To find which of 11 crystals that contain sodium had a density of 1.49 g/cm³ (tolerance 0.20 g/cm³), I calculated the density candidate by candidate using VASP with PBE. The table below gives the known mean atomic mass of each candidate.

```
candidate                   mean atomic mass (u)
Na5H (P6/mmm)                               19.3
NaCl (zinc blende)                          29.2
Na2I (P6/mmm)                               57.6
RbNa (CsCl type)                            54.2
RbNa (P6/mmm)                               54.2
Na2Sb (antifluorite)                        55.9
Na3CoMo (Pm-3m)                             44.8
NaLu (rock salt)                            99.0
NaHgSe3 (cubic perovskite)                  92.1
Na4IN (C2/m)                                38.8
NaLaMnMoO6 (P-1)                            40.9
```

I relied on a trend seen in earlier results for crystals that contain sodium: a higher mean atomic mass mostly came with a higher density.

The search began with Na2Sb, for which I got 2.76 g/cm³. Too high, so I moved to a lower mean atomic mass and tried Na4IN, whose mean atomic mass is 38.8 u. The result was 2.15 g/cm³. From a linear estimate based on the last two results, the target corresponded to a mean atomic mass of roughly 20.3 u. The closest remaining candidate was Na5H, at 19.3 u, which gave 0.87 g/cm³. A straight line through the last two results put the target at a mean atomic mass of about 28.7 u. Of the crystals left, NaCl came nearest (29.2 u), and it gave 1.59 g/cm³. The result was within the tolerance, so the search among the crystals ended here after four runs.